# Matching a target minimum optical phonon frequency within crystals of space group P3m1

Question: which of 13 crystals of space group P3m1 reaches a minimum optical phonon frequency of 113 cm⁻¹, within 5 cm⁻¹? I answer it one calculation at a time, with r2SCAN in the unnamed plane-wave code.

The bulk modulus of every candidate is already known from earlier calculations. I list them here.

```
candidate  bulk modulus (GPa)
ZrHf2C2N               250.58
GaIn2As2P               63.94
Hf2TaC2N               276.94
TiTaMoP3               186.83
AlB2Sb2As               89.88
AlCuAg2                113.12
Nb3Al2WC2              194.88
Al3CoRh                154.74
SnPbC2                 115.29
TiCuAg                 116.23
HfTiCN                 253.38
AlGaBN3                232.33
ZrTiVN3                283.17
```

Previous results for crystals of space group P3m1 link bulk modulus and minimum optical phonon frequency. Those with a higher bulk modulus mostly have a higher minimum optical phonon frequency, and I choose on that basis.

AlCuAg2 comes first. It gives 57 cm⁻¹.

That is below the target. Next is Nb3Al2WC2, with a higher bulk modulus of 194.88 GPa. Result: 78 cm⁻¹.

Too low a result was obtained, and the next candidate, ZrHf2C2N, was picked for its higher bulk modulus of 250.58 GPa. Its result is 110 cm⁻¹.

This crystal meets the target. Done after three runs.